Target for this series: a maximum zone-centre phonon frequency without LO shift of 602.49 cm⁻¹ for RbKH2 (P4/mmm), within 3.00 cm⁻¹, by adjusting the strain along [001] under uniaxial stress. Calculations are done with PBE in Quantum ESPRESSO 7.5. It should be recorded that runs were possible at -1.2, 0, +1.2 and +2.4 % and at no other settings.

A first calculation was made at 0 %. It gave 622.69 cm⁻¹.

The value exceeds the target, and one run alone does not indicate the direction. A second run at +1.2 % gave 601.30 cm⁻¹.

This result falls within the accepted tolerance around the target of 602.49 cm⁻¹. No further setting was tested.